The aim is to find the biaxial strain in the (010) plane at which ScAlO3 (Pnma) has a minimum direct gap of 4.85 eV, to within 0.01 eV. Calculations were performed with PBEsol using VASP. Results exist for the settings -1.5, -0.75, 0, +0.75 and +1.5 % only. Intermediate settings were not computed.

The first run, at 0 %, gives 4.82 eV. The result lies below the target. To establish the direction, a second calculation is performed at +0.75 %, which yields 4.70 eV. Moving in that direction led away from the target. The next calculation, at -1.5 %, gives 4.89 eV. A linear estimate from the last two results places the target near -1.03 %. The closest setting, -0.75 %, gives 4.85 eV. With this result the target of 4.85 eV is met within the tolerance, and the search ends.